The volume per atom across crystals that contain indium: a search for a set value

This search looks for a crystal with a volume per atom of 13.36 Å³, within 0.70 Å³, among 13 crystals that contain indium. Each candidate is calculated separately with SevenNet-l3i5 as implemented in SevenNet. The mean atomic mass of each candidate is already known and is listed below.

| candidate | structure | mean atomic mass (u) |
|---|---|---|
| Hf2InCuO6 | P4/mmm | 63.13 |
| Al2Ga2InSb5 | Cm | 91.70 |
| GaIn2BiP2 | P3m1 | 95.05 |
| AlGaIn2P4 | P-4m2 | 56.28 |
| Ga2InBi3 | P3m1 | 146.87 |
| InAlN2 | P-4m2 | 42.45 |
| AlIn2B3N6 | P31m | 31.09 |
| KInO2 | R-3m | 46.48 |
| AlGaIn2S5O | Cm | 50.26 |
| Rb2KInF6 | Fm-3m | 43.88 |
| InBi | P4/nmm | 161.90 |
| GaIn2SbP2 | P3m1 | 80.51 |
| AlGa2InSb4 | Cm | 96.04 |

The selection relies on a trend seen in earlier results for crystals that contain indium: a higher mean atomic mass mostly accompanies a larger volume per atom.

The first calculation, for Al2Ga2InSb5, gives 31.17 Å³. This is above the target, so a crystal with a lower mean atomic mass is taken next: InAlN2, with a mean atomic mass of 42.45 u. It gives 13.10 Å³. This meets the target: InAlN2 gives 13.10 Å³, after two runs.